## Finding the strain along [001] under uniaxial stress that gives ZrHfO4 (I4_1/a) a set band gap

For ZrHfO4 (I4_1/a), the strain along [001] under uniaxial stress that gives a band gap of 4.08 eV, within 0.02 eV, is sought with PBEsol calculations in VASP. Runs can be made at -2.4, -1.2, 0, +1.2 and +2.4 % and at no other settings.

The search starts at 0 % and gets 4.23 eV. Too high so far. With a single run the direction is unknown, so -2.4 % is tried next: 3.95 eV. The last two runs, joined by a straight line, point to about -1.3 %. -1.2 % is the closest available and gives 4.09 eV. That is close enough to 4.08 eV, within tolerance, so no further run is made.